**Target minimum direct gap for RbLaSn2O6 (P4/mmm): scan of biaxial strain in the (100) plane**

Sought: the biaxial strain in the (100) plane at which RbLaSn2O6 (P4/mmm) has a minimum direct gap of 0.935 eV, within 0.020 eV. Calculations with PBEsol in CP2K. The available settings are limited to -0.75, 0, +0.75 and +1.5 %.

First run at 0 % gives 1.175 eV. The value is too high, and the direction is not yet known. A second run at +1.5 % gives 0.939 eV. That matches 0.935 eV within tolerance, and the search stops here, after two runs.